The question is at which biaxial strain in the (0001) plane the mean nearest-neighbour distance of WMo3N4 (P6_3mc) reaches 2.137 Å, within 0.001 Å. We answer it with r2SCAN calculations in the unnamed plane-wave code. Keep in mind that the calculations are available at -2, -1, 0, +1 and +2 % and at no other settings.

At 0 %, the result is 2.141 Å.

The current value is too high, and stretching a crystal usually moves its atoms apart. This points to -1 % as the next setting. The run gives 2.137 Å.

This is acceptably close to the target of 2.137 Å, so the search is complete.